For VS2 (single layer), which biaxial strain in its plane brings the mean nearest-neighbour distance to 2.371 Å, within 0.002 Å? We calculate it with PBE, using VASP. The settings we can actually compute are 0, +1, +2 and +3 %, and no others.

We start at 0 % and get 2.365 Å. The value so far is too low. Since stretching a crystal usually moves its atoms apart, the next setting to try is +2 %, and it gives 2.384 Å. Fit a straight line to the last two results and the target lands at roughly +0.6 %. At +1 %, the nearest setting, we get 2.374 Å. Between 0 % and +1 %, which are neighbours, the result passes through 2.371 Å. Still, neither run is within the tolerance. We report +1 % as the closest, at 2.374 Å. A straight line between the two points gives about +0.7 % for the target.